Selecting from crystals of space group P3m1 by band gap

Among 10 crystals of space group P3m1, we look for a band gap of 0.650 eV, to within 0.070 eV, running PBE+D3 in PySCF for one candidate after another. Relaxation of the structures had been done with PBE ahead of these runs. The table below lists the mean atomic mass of each candidate, which is already known.

| candidate | mean atomic mass (u) |
|---|---|
| AlGa3P4 | 45.0 |
| Ga2AsP | 61.3 |
| GaAlN2 | 31.2 |
| In2SbP | 95.6 |
| K2Cd2SbP | 76.0 |
| Ga3AlAs4 | 67.0 |
| AlGa3Sb4 | 90.4 |
| Al2AsP | 40.0 |
| K2Pb2SbP | 107.6 |
| In2AsP | 83.9 |

The choice is guided by earlier results for crystals of space group P3m1: where the mean atomic mass is higher, the band gap is mostly smaller.

1. With In2SbP as the starting point, the result is 0.000 eV.
2. That is too low, so a crystal with a lower mean atomic mass is next: K2Cd2SbP, whose mean atomic mass is 76.0 u. It gives 0.000 eV.
3. Too low. Turning to a lower mean atomic mass, the next candidate is Ga2AsP (61.3 u), which gives 0.657 eV.

This is the crystal that was looked for. It meets 0.650 eV, and the search needed three runs.